The aim of this part of the work was to locate the strain along [010] under uniaxial stress for which the density of Zn4SiGe3N8 (P1) equals 5.277 g/cm³ within a tolerance of 0.007 g/cm³. The calculations were carried out with PBE in the unnamed plane-wave code. Since runs are possible only at -2.4, -1.2, 0, +1.2 and +2.4 %, the answer is restricted to these values.

At 0 %, the initial run gives 5.340 g/cm³. It is known that stretching a crystal usually lowers its density. As the current result was too high, this pointed to +1.2 % as the next setting, and the run there gave 5.307 g/cm³. A straight line through the last two results reaches the target at about +2.3 %. The nearest available setting is +2.4 %, which gives 5.274 g/cm³. The result is thus within the tolerance, and the search concluded after three runs in total.